Crystals of three elements: a search by formation energy

Goal: a formation energy of −0.959 eV/atom, within 0.080 eV/atom. Candidates: 9 crystals of three elements. Method: PBE in VASP 6.6.1, one candidate per run. Earlier calculations give the mean nearest-neighbour distance of each candidate. The table lists them.

```
candidate  structure  mean nearest-neighbour distance (Å)
Li6In5Sn        P3m1                               2.9460
TiVSi2          Pmm2                               2.5352
KBa6Sc         P-6m2                               4.2258
Ca2Hg3Si        R-3m                               3.1166
CaSc2Si2        P4mm                               2.6999
V3O2F4        Pmn2_1                               1.9743
KNi2Hg9       P6/mmm                               2.8728
In2SbP            Cm                               2.6562
Li4WO4          I4/m                               1.9209
```

Earlier results for crystals of three elements show that a larger mean nearest-neighbour distance mostly goes with a higher formation energy. We use this to choose.

We begin with KNi2Hg9 and get 0.029 eV/atom.

This is too high, so we need a smaller mean nearest-neighbour distance. V3O2F4 has 1.9743 Å. Its result is −2.550 eV/atom.

A straight line through the last two results puts the target at a mean nearest-neighbour distance of about 2.5286 Å. Of those left, TiVSi2 comes nearest, with 2.5352 Å. It gives −0.411 eV/atom.

Step back over the results. The rule and the values so far bound the mean nearest-neighbour distance from 1.9743 Å to 2.5352 Å. No untried candidate fits inside these bounds. Best value reached: −0.411 eV/atom, for TiVSi2. Runs made in total: three runs.